We want the pressure at which Al4NiRhMo2 (R-3m) has a mean nearest-neighbour distance of 2.56 Å, to within 0.01 Å. The runs use PBE in GPAW. The available settings are 0, 4, 8 and 12 GPa. There are no runs at any other setting.

The first run is at 0 GPa and gives 2.59 Å.

We know that pressure usually brings the atoms closer together. With the current value too high, that points to 4 GPa, and the run there gives 2.58 Å.

Draw a straight line through the last two points: it hits the target near 12.0 GPa. We take 12 GPa, the closest setting, and get 2.54 Å.

On a straight line through the last two results, the target sits at about 8.0 GPa. At 8 GPa, the nearest setting, we get 2.56 Å.

Inside the tolerance. The search finishes after four runs.